## Screening crystals of two elements for a chosen band gap

The task is to find which of 11 crystals of two elements has a band gap of 3.9 eV, within 0.3 eV. The band gap is calculated for one candidate at a time, with HSE06 in VASP. The crystal structures had been relaxed with PBEsol before these calculations.

The table below lists the known mean atomic mass of each candidate.

| candidate | structure | mean atomic mass (u) |
|---|---|---|
| WO3 | P2_1/c | 58.0 |
| Sc2O3 | R3m | 27.6 |
| RbH | rock salt | 43.2 |
| CeO2 | I4_1/amd | 57.4 |
| CoGe | P2_13 | 65.8 |
| ZnS | R3m | 48.7 |
| ZrSe | rock salt | 85.1 |
| ScF3 | ReO3 type | 25.5 |
| In3Sb | Fm-3m | 116.6 |
| OsP2 | Pnnm | 84.1 |
| LiCl | wurtzite | 21.2 |

Within crystals of two elements, the band gap is mostly smaller where the mean atomic mass is higher. This rule from earlier results directs the search.

The first candidate is LiCl. Its band gap comes out as 7.3 eV. This result is too high. A crystal with a higher mean atomic mass is therefore next. This is CeO2, with a mean atomic mass of 57.4 u. It gives 3.5 eV. The result is too low. So the search turns to a lower mean atomic mass. The choice is ZnS, at 48.7 u. Its result is 3.5 eV. This result is too low. A crystal with a lower mean atomic mass is therefore next. This is RbH, with a mean atomic mass of 43.2 u. It gives 3.9 eV. The target of 3.9 eV is reached within the tolerance. This crystal is the answer, found after four runs.